The question here is which of 11 crystals that contain iron has a volume per atom of 8.027 Å³, within 0.100 Å³. The volume per atom is calculated one candidate at a time with PBE in GPAW.

The following table lists the candidates together with their known mean atomic mass.

| candidate | structure | mean atomic mass (u) |
|---|---|---|
| FeNi2Pt | P-3m1 | 92.1 |
| Fe2GeP | P-6m2 | 53.8 |
| CrGa2Fe | P4/mmm | 61.8 |
| FeCoPt2 | Pmmm | 126.2 |
| Fe3CoB4 | Pm | 33.7 |
| FeNi2 | P-6m2 | 57.7 |
| Fe2Ni | antifluorite | 56.8 |
| TiFeCoNi | P4mm | 55.3 |
| VFe2Si | Heusler | 47.7 |
| FeCuSn2O6 | R3 | 45.3 |
| FeNi2Pt | C2/m | 92.1 |

In earlier results for crystals that contain iron, crystals with a higher mean atomic mass were mostly found to have a larger volume per atom. This is taken into account when selecting the next candidate.

We start with VFe2Si, which gives 11.200 Å³.

To bring the value down, we go to a lower mean atomic mass. The candidate Fe3CoB4, at 33.7 u, gives 7.971 Å³.

This crystal therefore meets the requirement, which completes the search.